Let's find a crystal among 11 sheets that contain tantalum whose energy above the bulk is 0.57 J/m², within 0.01 J/m². We run the unnamed code with PBE+D3(BJ) on one candidate at a time. The table below lists the layer spacing for each candidate, taken from earlier calculations.

```
candidate       form  layer spacing (Å)
TaNbWSe4S2  2 layers              6.230
TaAsBr      2 layers              6.319
TaNbWS6     2 layers              5.951
TaGaTe4     2 layers              6.573
TaBiS4      4 layers              5.840
TaSnS4      2 layers              5.662
ZrHfTaSe6   2 layers              6.090
TaWS4       3 layers              5.932
TaMoSe4     2 layers              6.299
TaS2        5 layers              6.024
TaSeS       5 layers              6.177
```

For sheets that contain tantalum, earlier results suggest that a larger layer spacing mostly goes with a higher energy above the bulk. That tells us which candidate to try.

We begin with TaAsBr. The calculation gives 0.65 J/m².

The result exceeds the target, so a smaller layer spacing is needed. TaS2 has 6.024 Å and gives 0.55 J/m².

The linear estimate from the last two results is a layer spacing of about 6.083 Å. We take ZrHfTaSe6 (6.090 Å), the closest one left, and get 0.53 J/m².

With ZrHfTaSe6 we actually got further from the target, which the rule of thumb didn't predict. Clearly the layer spacing doesn't decide everything. As the result falls short of the target, TaNbWSe4S2, with a larger layer spacing of 6.230 Å, is calculated next and gives 0.60 J/m².

Linearly, the last two results point to a layer spacing near 6.170 Å. The closest candidate still open is TaSeS at 6.177 Å, which gives 0.57 J/m².

So this crystal is the one we wanted, and we are done.